Minimum direct gap of Sc3GaO6 (R3) as a function of biaxial strain in the (0001) plane

SCAN calculations in GPAW locate the biaxial strain in the (0001) plane that gives Sc3GaO6 (R3) a minimum direct gap of 4.92 eV, within 0.01 eV. The crystal structures come from an earlier relaxation with r2SCAN. The setup permits calculations at -0.5, 0, +0.5 and +1 % and at no other settings.

The first run, at +0.5 %, gives 4.95 eV.

The value exceeds the target. A single run gives no direction, so we try −0.5 % next and get 5.02 eV.

From the last two runs, a linear estimate gives about +0.93 %. The closest setting is +1 %, and it gives 4.92 eV.

That result meets the tolerance, and the search ends after three runs.

For reference, the table lists each run described above in order of execution.

| strain (%) | minimum direct gap (eV) |
|---|---|
| 0.5 | 4.95 |
| −0.5 | 5.02 |
| 1 | 4.92 |